Here the goal is an effective hole mass of 0.19 mₑ, to within 0.02 mₑ, among 11 crystals of space group P2/m that contain selenium. I did the calculations one by one with PBE+D3(BJ) in VASP 6.6.1. The table below lists the minimum direct gap of every candidate, as known from earlier calculations.

| candidate | minimum direct gap (eV) |
|---|---|
| W2Se3S | 1.14 |
| BiSbTeSe2 | 0.32 |
| ZrHfSe2S2 | 0.58 |
| HfSeS | 0.65 |
| Ga4TeSe3 | 0.55 |
| ZrPtSe2S2 | 0.57 |
| W2SeS3 | 1.33 |
| Al4Se3S3 | 0.60 |
| Sb2TeSeS | 0.44 |
| WMoTeSe3 | 1.00 |
| Mo2SeS3 | 1.29 |

For crystals of space group P2/m that contain selenium, earlier results show that those with a larger minimum direct gap mostly have a larger effective hole mass, so I used that to guide the choice.

For Mo2SeS3, my first candidate, the effective hole mass is 0.78 mₑ.

This is too high, so a crystal with a smaller minimum direct gap is next: Al4Se3S3, with 0.60 eV. It gives 0.57 mₑ.

Since the value is too high, the next choice is BiSbTeSe2, whose minimum direct gap is smaller at 0.32 eV. The result is 0.13 mₑ.

The straight line through the last two points hits the target around a minimum direct gap of 0.36 eV. Sb2TeSeS is closest among the rest, with 0.44 eV, and gives 0.18 mₑ.

This crystal is the one I was searching for.